## Finding the pressure that gives InCu2Au (F-43m) a chosen density

At which pressure does the density of InCu2Au (F-43m) reach 12.514 g/cm³, within 0.060 g/cm³? This section answers the question with PBEsol calculations in VASP. Keep in mind that the settings are fixed in advance. Only 0, 4, 8, 12 and 16 GPa can be used.

The search begins with a run at 0 GPa, which gives 11.910 g/cm³. We know that pressure raises the density. With the current value too low, this points to 4 GPa as the next setting, which gives 12.242 g/cm³. From the last two runs, a linear estimate gives about 7.3 GPa. The run at 8 GPa, the nearest setting available, yields 12.541 g/cm³. With this result close enough to 12.514 g/cm³, the search ends after three runs.